Screening crystals of two elements by Young's modulus: a guide for beginners

Suppose we need a crystal with a Young's modulus of 71 GPa, within 6 GPa, and we have 8 crystals of two elements to choose from. The Young's modulus is calculated with PET-MAD-S 1.6 in UPET 0.3.1, one candidate at a time.

The table below lists the mean nearest-neighbour distance of all candidates, taken from calculations done earlier.

| candidate | mean nearest-neighbour distance (Å) |
|---|---|
| RbC8 (P6/mmm) | 1.6250 |
| AuPt3 (Cu3Au type) | 2.8191 |
| TiSi (Pnma) | 2.4724 |
| TiAl5 (P-3m1) | 2.7883 |
| AlAg (P-6m2) | 2.7948 |
| Cu2Ir (CdI2 type) | 2.5525 |
| AlSb (wurtzite) | 2.6752 |
| Nb2F (Fmmm) | 2.0744 |

For crystals of two elements, earlier results suggest that a larger mean nearest-neighbour distance usually goes together with a lower Young's modulus. This gives us a useful hint about which candidate to try next.

For Nb2F, the first candidate, the result is 172 GPa. To bring the value down toward the target, we pick a crystal with a larger mean nearest-neighbour distance, namely AlSb with 2.6752 Å. It yields 69 GPa. So this is the crystal we were looking for, with a result close enough to 71 GPa. The search took two runs.